One of 13 crystals of four elements is to be identified whose formation energy comes to -0.6010 eV/atom, within 0.1000 eV/atom. The candidates are calculated in turn with PBE in VASP. For each candidate, the table below gives the mean nearest-neighbour distance obtained in previous calculations.

| candidate | mean nearest-neighbour distance (Å) |
|---|---|
| CaRuSO2 (P4/mmm) | 2.21 |
| SiGe2SnO8 (Cmm2) | 1.87 |
| AlInSb2N4 (P3m1) | 2.10 |
| Mg4Al6SO12 (I-43m) | 1.84 |
| Li2IrWO6 (R-3) | 1.95 |
| YSc6InN8 (C2/m) | 2.25 |
| HfWSiGe (Pmmm) | 2.66 |
| Zn3CdTe2S2 (Cmm2) | 2.50 |
| Hf4NbAlC6 (C2) | 2.26 |
| Ga3AsPN (P3m1) | 2.21 |
| Al3GaInN5 (R3m) | 1.93 |
| Cu2SnP2Cl2 (Fmm2) | 2.34 |
| CsLuTi2O6 (Amm2) | 1.99 |

The selection relies on a trend found earlier for crystals of four elements: a larger mean nearest-neighbour distance mostly accompanies a higher formation energy.

The first calculation, for HfWSiGe, yields a formation energy of -0.0628 eV/atom.

Since the value is too high, the search moves to a smaller mean nearest-neighbour distance and takes Zn3CdTe2S2 (2.50 Å), which yields -0.5456 eV/atom.

The crystal thus meets the target of -0.6010 eV/atom, and no further candidate is examined.